## Finding the strain along [100] under uniaxial stress that gives Ga2TeS2 (I4_1md) a desired uniaxial stress

At which strain along [100] under uniaxial stress does the uniaxial stress of Ga2TeS2 (I4_1md) come to -0.92 GPa, within a tolerance of 0.20 GPa? To answer this, a series of PBEsol calculations was run in the unnamed plane-wave code. Calculations are available only at -3, -1.5, +1.5 and +3 %, so the answer can be given only in terms of these settings.

The search begins at +1.5 %, where the calculation yields 0.78 GPa. It is established that more stretching needs more tensile stress. As the value found up to this point is too high, the search continued at -1.5 %, where the calculation gave -0.81 GPa. This lies within the tolerance of the target, and the search therefore ends here.